Question: at which share of Au replaced by Ag does the mean nearest-neighbour distance of CaAu2SiS4 (I222) reach 2.305 Å, within 0.002 Å? I answer it with PBEsol calculations in VASP. My calculations are restricted to 0, 25, 50, 75 and 100 %, so the answer has to come from those runs.

I start at 50 %, which gives 2.289 Å. Too low, and the direction is unknown after one run. Second run at 25 %: 2.277 Å. Drawing a straight line through the last two results, I expect the target near 83 %. I run the closest setting, 75 %, and get 2.305 Å. That is inside the tolerance, and I need no further runs.